Goal: a mean nearest-neighbour distance of 1.975 Å for Mg4Ta2O9 (P-3c1), within 0.001 Å, by adjusting the biaxial strain in the (11-20) plane. All runs use MACE-MPA-0 in MACE. In this workflow I am limited to the settings -2.4, -1.2, 0, +1.2 and +2.4 %.

The first run, at +2.4 %, gives 1.988 Å. So far the result has been too high. Stretching a crystal usually moves its atoms apart, which is why I chose +1.2 % for the next run. The result was 1.987 Å. The direction was right, but the step fell short, so the next run is at 0 %. It yields 1.985 Å. Moving the same way again, I run at -1.2 %, since the last step did not go far enough. The result is 1.975 Å. This result is close enough to the target of 1.975 Å, and I end the search after four runs.